Target: a mean nearest-neighbour distance of 2.667 Å ± 0.002 Å for Tl2SnCl6 (Fm-3m), by adjusting the biaxial strain in the (001) plane. Calculations: r2SCAN, the unnamed code. Runs are only possible at the settings -3.6, -2.4, -1.2 and 0 %.

At 0 %, the calculation gives 2.688 Å. So far the result is too high. It is known that stretching a crystal usually moves its atoms apart, so -2.4 % is the next setting to try. It gives 2.666 Å.

That is close enough to the target of 2.667 Å, and no further runs are needed. Between the runs, exactly 2.667 Å corresponds to about -2.29 %.